### On the share of Ta replaced by W required for a chosen lattice parameter a in TaC (rock salt)

We determine the share of Ta replaced by W at which the lattice parameter a of TaC (rock salt) reaches 4.4195 Å to within 0.0050 Å, using PBEsol calculations in VASP. No settings other than 0, 25, 50, 75 and 100 % were included in the calculations.

Starting at 50 %, we obtain 4.3943 Å.

The value so far is below the target. To establish the direction of change, a second run is made at 75 %, returning 4.3708 Å.

The last two runs, joined by a straight line, indicate a setting of about 23 %. The nearest available choice is 25 %, returning 4.4192 Å.

The result agrees with 4.4195 Å to within the tolerance, so the search ends here, after three runs in total.